Goal: find the strain along [110] under uniaxial stress at which ZrHfO4 (P-4m2) has a density of 8.257 g/cm³, within 0.008 g/cm³. We use PET-OMat-S+D3(BJ) calculations in UPET. Values are available at -1.6, -0.8, 0, +0.8 and +1.6 %. Other settings have no entries.

The search begins at 0 %, with a result of 8.272 g/cm³.

So far the result is too high. We know that stretching a crystal usually lowers its density. This points to +0.8 %, which gives 8.232 g/cm³.

No available setting works. 0 % gives a result on one side of 8.257 g/cm³ and +0.8 % on the other. They are neighbours. Both miss the tolerance. The nearest result is 8.272 g/cm³, from 0 %. Interpolating between the two gives about +0.30 %.